The strain along [1-100] under uniaxial stress at which Ga3InS4 (P3m1) reaches a desired density

At which strain along [1-100] under uniaxial stress does the density of Ga3InS4 (P3m1) reach 4.12 g/cm³, within 0.01 g/cm³? Calculations with MACE-MPA-0+D3(BJ) in MACE answer this. Each candidate setting must come from this list: -3, -1.5, 0, +1.5 and +3 %.

The search opens at 0 % with a result of 4.08 g/cm³. The value so far is too low. Since stretching a crystal usually lowers its density, the next run moves to -3 %, which gives 4.16 g/cm³.

A linear estimate places the target around -1.5 %. We take the nearest setting, -1.5 %, and obtain 4.12 g/cm³. The value falls inside the tolerance around the target, which ends the search after three runs.